Which of these 15 crystals of space group P-3m1 has a minimum direct gap of 1.14 eV, within 0.10 eV? We calculate the minimum direct gap for one candidate at a time, using LDA in Elk 10.4.9. Before these calculations, the crystal structures had been relaxed with a different method, rev-vdW-DF2.

Before we start, the table shows the known mean atomic mass of every candidate.

\begin{tabular}{lr}
\hline
candidate & mean atomic mass (u) \\
\hline
PtSnS4 & 73.7 \\
ZrPtS4 & 69.1 \\
ZrSeS & 67.4 \\
GeBi2Sb2Te7 & 135.6 \\
SnSeS & 76.6 \\
Y2Ge2O5 & 44.8 \\
GeBi4Te7 & 150.1 \\
BSbN2 & 40.1 \\
Ge2Sb2S5 & 61.0 \\
Sc2Ge2Se5 & 70.0 \\
MgIn2H8 & 23.8 \\
Y2Ge2Te5 & 106.8 \\
Sc4GeTe7 & 95.5 \\
Sc2Ge2O5 & 35.0 \\
MgB2H8 & 4.9 \\
\hline
\end{tabular}

Earlier results tell us something useful about crystals of space group P-3m1: when the mean atomic mass is higher, the minimum direct gap is mostly smaller. This guides which candidate we pick.

1. Our first candidate, MgB2H8, gives 4.36 eV.
2. The value is above the target. We move to a higher mean atomic mass and pick GeBi2Sb2Te7, with 135.6 u, which gives 0.21 eV.
3. Following a straight line through the two latest results, we want a mean atomic mass near 106.3 u. Y2Ge2Te5, with 106.8 u, is the closest one left. It gives 0.88 eV.
4. A straight line through the last two results puts the target at a mean atomic mass of about 95.6 u. Of the crystals left, Sc4GeTe7 comes nearest, with 95.5 u, and it gives 0.97 eV.
5. With a straight line through the last two results, the target should be at a mean atomic mass of about 74.2 u. Nearest to that among the rest is PtSnS4, at 73.7 u, which gives 1.24 eV.

This is the one we were after, with the target of 1.14 eV met, and the search ends after five runs.